**Setting the lattice parameter c of Mg3Cu5 (C222) through the share of Cu replaced by Ag**

The task was to find, by calculation with PBEsol in Quantum ESPRESSO 7.5, the share of Cu replaced by Ag at which Mg3Cu5 (C222) has a lattice parameter c of 5.486 Å within 0.010 Å. I should say that runs are possible at 0, 40, 60, 80 and 100 % and at nothing in between.

The first run was at 60 %, with a result of 5.514 Å.

That is too high, and from one run alone it isn't clear which way to go, so the second run was at 80 %. It gave 5.595 Å.

That went the wrong way. The next setting was 40 %, on the other side, and it gave 5.482 Å.

This result is close enough to 5.486 Å, so no further runs are needed. The search took three runs in total.

Interpolating between the runs, exactly 5.486 Å would be reached at about 42.5 %.